## Setting the lattice parameter a of CuAg2Sn (Pmn2_1) by adjustment of pressure

Calculations with SevenNet-0 in SevenNet are used to find the pressure that brings the lattice parameter a of CuAg2Sn (Pmn2_1) to 4.545 Å within 0.009 Å. Calculations are available only at the following settings: 0, 5, 10, 15 and 20 GPa.

The starting point is 10 GPa. The result there is 4.631 Å.

With the result too high, the next setting is chosen on the side indicated by physics: pressure usually shortens the lattice parameters. The run at 15 GPa returns 4.587 Å.

The linear estimate based on the last two runs is approximately 19.8 GPa. The closest setting that can be used is 20 GPa, and it yields 4.548 Å.

The result is close enough to the target, and the search stops after three runs.

The table below lists each run described above, in the order performed.

| pressure (GPa) | a (Å) |
|---|---|
| 10 | 4.631 |
| 15 | 4.587 |
| 20 | 4.548 |